Calculations with r2SCAN, performed in VASP 6.6.1 for one candidate at a time, are used to find which of 13 crystals of space group P-3m1 has a transverse speed of sound of 2.188 km/s to within 0.090 km/s.

The candidates and their volume per atom, as known from earlier calculations, are given in the table below.

| candidate | volume per atom (Å³) |
|---|---|
| Hf2TeN2 | 16.2 |
| CaMg2Sb2 | 28.5 |
| Al2InNi3 | 13.0 |
| SrCaO2 | 15.5 |
| SnPb2S3 | 26.0 |
| CaCd2Sb2 | 29.0 |
| AlGa2N3 | 9.0 |
| KTlCl2 | 32.1 |
| CdPb2Se3 | 27.2 |
| SiGe | 21.3 |
| Bi2O3 | 15.4 |
| Pb6SeS5 | 27.1 |
| Mg3Sb2 | 26.2 |

The choice of candidates is guided by earlier results for crystals of space group P-3m1, in which a larger volume per atom mostly accompanies a lower transverse speed of sound.

The search begins with SiGe, which gives 4.005 km/s. As the result exceeds the target, the next candidate should have a larger volume per atom. KTlCl2, at 32.1 Å³, is chosen and yields 1.395 km/s. According to a linear estimate based on the last two results, the target corresponds to a volume per atom of about 28.8 Å³. CaCd2Sb2, at 29.0 Å³, is the closest candidate remaining and gives 1.942 km/s. Drawing a straight line through the two most recent results, one expects the target at a volume per atom of roughly 27.6 Å³. Among those left, CdPb2Se3 (27.2 Å³) is nearest, and its result is 1.721 km/s. Against the expected tendency, CdPb2Se3 gives a value further from the target. This shows that the volume per atom alone does not determine the outcome, and the search proceeds. As the result falls short of the target, the next candidate should have a smaller volume per atom. SnPb2S3, at 26.0 Å³, is chosen and yields 2.211 km/s. The search among the crystals is therefore complete, with this crystal meeting the target of 2.188 km/s.